### A target volume per atom among crystals that contain carbon

Using the unnamed code with r2SCAN+D4, we calculate the volume per atom of 12 crystals that contain carbon one at a time until one comes within 0.3 Å³ of 16.0 Å³.

Below we list the mean atomic mass, which is already available for all candidates.

| candidate | structure | mean atomic mass (u) |
|---|---|---|
| HgH4C3Br2N | P-1 | 37.68 |
| As2H2C9S2Cl2 | P-1 | 23.23 |
| LiH3CO3 | Pna2_1 | 8.75 |
| H2C4SN | P2_1/c | 12.02 |
| H9C14NO | P2_1/c | 8.29 |
| H8C13S | P2/c | 8.92 |
| H3SeC4 | P2_1/c | 16.25 |
| CsCN | Amm2 | 52.98 |
| H3Se2C4NO | P-1 | 21.73 |
| C5F4 | P2_1/c | 15.12 |
| CuBC4N4 | P-43m | 17.84 |
| H6C14SN2OF2 | P-1 | 11.09 |

For crystals that contain carbon, a higher mean atomic mass has mostly gone along with a larger volume per atom in earlier results. That trend guides which candidate to try.

First up is H6C14SN2OF2, which gives 11.0 Å³.

Since the result is below the target, the next candidate should have a higher mean atomic mass. We pick As2H2C9S2Cl2 (23.23 u), which gives 16.1 Å³.

That makes it the crystal the search was after, and it ends after two runs.